Here is the search for a band gap of 3.111 eV, within 0.100 eV, among 10 films that contain yttrium. Each candidate was calculated in turn with PBEsol in VASP. I have listed the mean nearest-neighbour distance for every candidate below, as known from earlier calculations.

| candidate | crystal structure | film | mean nearest-neighbour distance (Å) |
|---|---|---|---|
| LaY2ScO6(010) | – | 8 Å, Sc at the surface | 2.094 |
| Y2O3(0001) | – | 10 Å, Y at the surface | 2.157 |
| Y2Pd2Pb(100) | P4/mbm | 11.6 Å | 2.829 |
| YAgTe2(100) | P-42_1m | 3.5 Å | 2.722 |
| YZrPt2(010) | Amm2 | 5.3 Å | 2.734 |
| YTi2S4I(101) | P4/mmm | 12.4 Å | 2.399 |
| YNbO4(010) | P2/c | 10.8 Å | 1.931 |
| YScAl2N4(11-20) | R-3m | 4.7 Å | 2.030 |
| Y2AlSi2Sn(010) | C2/m | 4.2 Å | 2.665 |
| YScN2(110) | P4/mmm | 9.4 Å | 2.232 |

Among films that contain yttrium, a larger mean nearest-neighbour distance has mostly gone with a smaller band gap in earlier results. That steered which candidate I picked next.

Starting with YZrPt2(010), I got a band gap of 0.000 eV. Since the result was too low, I moved to a crystal with a smaller mean nearest-neighbour distance, YNbO4(010) (1.931 Å), and got 3.151 eV. That puts it within the tolerance, so I stopped the search with this crystal.